Sought is the crystal among 8 crystals of three elements with a volume per atom of 7.29 Å³, within 0.40 Å³. The volume per atom is calculated one candidate at a time with LDA in Quantum ESPRESSO 7.5. For each candidate, the known mean atomic mass is given in the following table.

| candidate | structure | mean atomic mass (u) |
|---|---|---|
| Li2CuP | P6_3/mmc | 27 |
| SrHBr | P4/nmm | 56 |
| WPb3O6 | Fm-3m | 90 |
| AlWS4 | Cmmm | 57 |
| ReTeS | P6_3mc | 115 |
| AlB2N3 | Cmc2_1 | 15 |
| Al2AsN | R3m | 36 |
| Al2GaN3 | I-4m2 | 28 |

Among crystals of three elements, a higher mean atomic mass has mostly been found together with a larger volume per atom in earlier calculations, and the search is guided accordingly.

The search starts with Li2CuP, for which 12.54 Å³ is obtained. Too high. A lower mean atomic mass is chosen next, that of AlB2N3 (15 u), which yields 7.05 Å³. A value of 7.05 Å³ is obtained for AlB2N3, meeting the target of 7.29 Å³. Two runs were needed in total.